At which strain along [11-20] under uniaxial stress does the Poisson's ratio of TiSiC2 (P3m1) reach 0.308, within 0.001? I answered this with PBEsol calculations in Quantum ESPRESSO. I have 0, +0.75, +1.5 and +2.25 % to choose from when setting up runs, and nothing in between.

I started at 0 %, which gives 0.311.

Since the starting setting was already an extreme one and the result was too high, I could only move in one direction. The next run, with +0.75 %, gives 0.308. This lies within the tolerance, which ends the search after two runs.